Among 9 crystals that contain magnesium, we look for one whose minimum direct gap is 1.338 eV, allowing 0.100 eV. Each candidate's minimum direct gap is calculated in turn using revPBE in Elk 10.4.9. The geometries were taken from an earlier relaxation with PBEsol, a method different from the one used here. For each candidate, the mean atomic mass is known in advance, as the following table shows.

```
candidate     structure  mean atomic mass (u)
CaMgS2             R-3m                  32.1
MgPb2SeS2         P-3m1                  97.0
MgCd2SeS2          P3m1                  65.4
MgCdSeS             R3m                  61.9
BaMgS2             R-3m                  56.4
SrMgS2             R-3m                  44.0
Mg2C       antifluorite                  20.2
MgZnSeS             R3m                  50.2
MgSnSeS             R3m                  63.5
```

Among crystals that contain magnesium, a higher mean atomic mass has mostly gone together with a smaller minimum direct gap in earlier results. This trend, which we apply only within crystals that contain magnesium, guides our choice.

For the first candidate, BaMgS2, the calculation gives 2.779 eV. That is too high, so the next candidate should have a higher mean atomic mass: MgPb2SeS2, with 97.0 u, which gives 0.858 eV. As this falls short, the next choice is MgCd2SeS2, whose mean atomic mass of 65.4 u is lower, and its result is 1.273 eV. The search is thus finished after three runs, since this crystal is the one we set out to find.